Which biaxial strain in the (0001) plane gives TiSe2 (CdI2 type) a maximum zone-centre phonon frequency without LO shift of 320 cm⁻¹? A result within 1 cm⁻¹ counts as a hit. Runs are made with PBE+D3(BJ) in GPAW 26.7.0. The runs are limited to -1, -0.5, 0, +0.5 and +1 %.

We begin with 0 %. This gives 313 cm⁻¹. This value is too low. One run does not show which way to go. So we make a second run at +1 %. It gives 306 cm⁻¹. A linear estimate from the last two runs points to about −1.00 %. We take the nearest setting, −1 %. The result is 319 cm⁻¹. The value lies within the tolerance. We stop after three runs.